Finding the pressure at which Al4C3 (R-3m) reaches a set basal-plane thermal expansion coefficient at 300 K

Using PBEsol in VASP, runs at several settings of pressure are made until the basal-plane thermal expansion coefficient at 300 K of Al4C3 (R-3m) lies within 0.1 ×10⁻⁶/K of 3.3 ×10⁻⁶/K. Results can be obtained for 0, 5, 10, 15 and 20 GPa, and for no other settings.

Starting at 0 GPa, the result is 5.3 ×10⁻⁶/K. Result of the first run: too high, at an extreme setting. That leaves the settings on one side only. Next: 10 GPa, which gives 3.8 ×10⁻⁶/K. Next comes 15 GPa, the available setting nearest to 13.3 GPa, where a straight line through the last two runs reaches the target. It gives 3.3 ×10⁻⁶/K. Since this lies within the tolerance of the target value, no further runs are needed.